# Finding a crystal with a given ionisation energy among films that contain tin

Using PBEsol in GPAW, I calculate the ionisation energy of 16 films that contain tin one at a time until one reaches 4.19 eV within 0.10 eV.

From earlier calculations I already have the mean nearest-neighbour distance for every candidate:

| candidate | crystal structure | film | mean nearest-neighbour distance (Å) |
|---|---|---|---|
| BaSnS2(010) | P2_1/c | 12.1 Å | 2.68 |
| Ge2SnSe3(11-20) | P3m1 | 4.0 Å | 2.60 |
| SnPbTe2(110) | P4/mmm | 6.4 Å | 2.93 |
| Cd2SnTeSe2(11-20) | P3m1 | 8.4 Å | 2.70 |
| Sn3Te2Se(11-20) | P-3m1 | 4.4 Å | 2.83 |
| SnSiO4(100) | I-4 | 5.3 Å | 1.71 |
| Sn3N4(0001) | P6_3/m | 5.2 Å | 2.01 |
| Ge2SnPb(100) | Pmn2_1 | 4.4 Å | 2.66 |
| SnPbSe2(11-20) | R-3m | 4.3 Å | 2.75 |
| GeSnTeS(11-20) | R3m | 8.3 Å | 2.58 |
| GeSnO4(110) | I4_1md | 6.9 Å | 1.90 |
| SnS2(110) | I-42d | 7.8 Å | 2.34 |
| MgSn2O5(001) | Cmcm | 15.3 Å | 2.00 |
| GeSnPCl(11-20) | R3m | 3.9 Å | 2.53 |
| Ca2SnO4(010) | Pbam | 9.7 Å | 2.12 |
| SnF2(001) | P2_12_12_1 | 16.3 Å | 2.08 |

Earlier results for films that contain tin show that those with a larger mean nearest-neighbour distance mostly have a smaller value of ionisation energy. I use this to choose the next candidate.

The first candidate is SnPbSe2(11-20), with an ionisation energy of 4.68 eV. Above the target. A crystal with a larger mean nearest-neighbour distance comes next, SnPbTe2(110) with 2.93 Å, giving 4.14 eV. So the answer is SnPbTe2(110), with 4.14 eV, reached after two runs.